### On the share of Sn replaced by Ge required for a prescribed volume per atom of SiSn (wurtzite)

The aim is to identify the share of Sn replaced by Ge for which SiSn (wurtzite) exhibits a volume per atom of 27.32 Å³ within 0.30 Å³. The calculations employ SevenNet-l3i5 as implemented in SevenNet. Calculations could be carried out only at 0, 16.7, 50, 83.3 and 100 %.

At 0 %, the first result is 28.22 Å³.

A result that is too high at the outermost setting leaves only one direction open. The subsequent run therefore used 16.7 %, for which the value was 27.26 Å³.

With this result inside the tolerance, the search is complete after two runs in total.